This search asks which thickness of a film with (001) faces gives SnO2 (Fd-3m) a minimum direct gap of 2.663 eV, with a tolerance of 0.006 eV. The answer comes from a series of calculations with HSE06@PBE in GPAW. The geometry of each crystal was taken from a previous relaxation, which used r2SCAN as its method. Only 4.5, 6.7, 9 and 11.2 Å are available as settings for the runs, and any answer must be chosen from among them.

Our first calculation, at 6.7 Å, yields 2.692 eV.

That lies above the target, and one run alone cannot tell us the direction. A second run at 4.5 Å gives 2.827 eV.

Moving that way took us further from the target, so we try 9 Å on the other side instead and get 2.665 eV.

The result lies within the tolerance, which means the search is finished. Reaching 2.663 eV took three runs.

All the runs from this walk-through are gathered in the next table, listed from first to last.

```
thickness (Å)  minimum direct gap (eV)
6.7                              2.692
4.5                              2.827
9                                2.665
```